Which of the crystals of three elements meets the estimated Vickers hardness requirement

This memo describes a search among 11 crystals of three elements for a crystal whose estimated Vickers hardness is 7.48 GPa, within 0.20 GPa. Each candidate is calculated in turn with PET-OMAD-S in UPET.

The table below lists the mean nearest-neighbour distance of every candidate, taken from earlier calculations.

| candidate | mean nearest-neighbour distance (Å) |
|---|---|
| Al5InP6 (Cm) | 2.3764 |
| Ga2InSb3 (P3m1) | 2.6738 |
| GaInAs2 (P3m1) | 2.5050 |
| Si2Ge3Sn3 (Pmm2) | 2.5335 |
| Ga3AsP2 (Imm2) | 2.3671 |
| Si7GeC8 (R3m) | 1.8912 |
| Si9Ge2Sn (Cm) | 2.3730 |
| Al3InP4 (P-4m2) | 2.3932 |
| AlBP2 (P-4m2) | 2.1080 |
| Al5B2P7 (R3m) | 2.1918 |
| Si22GeSn (P1) | 2.3569 |

In earlier results for crystals of three elements, the mean nearest-neighbour distance and the estimated Vickers hardness mostly move in opposite directions, so that a larger mean nearest-neighbour distance tends to mean a lower estimated Vickers hardness. The candidates are picked with this in mind.

A first calculation for Si9Ge2Sn gives an estimated Vickers hardness of 6.51 GPa. The result is below the target. We therefore move to a crystal with a smaller mean nearest-neighbour distance, namely Ga3AsP2 (2.3671 Å), which gives 6.41 GPa. Contrary to the rule of thumb, Ga3AsP2 moved the result further from the target. This shows that the mean nearest-neighbour distance is not all that matters. We continue. Since the value is too low, the next choice is Si22GeSn, with a smaller mean nearest-neighbour distance of 2.3569 Å. The result is 7.05 GPa. This is too low, so the next candidate has a smaller mean nearest-neighbour distance: AlBP2, whose mean nearest-neighbour distance is 2.1080 Å. It gives 9.16 GPa. That is too high. A candidate with a larger mean nearest-neighbour distance is needed, so Al5B2P7 (2.1918 Å) comes next and gives 7.38 GPa. This is the crystal the search was looking for.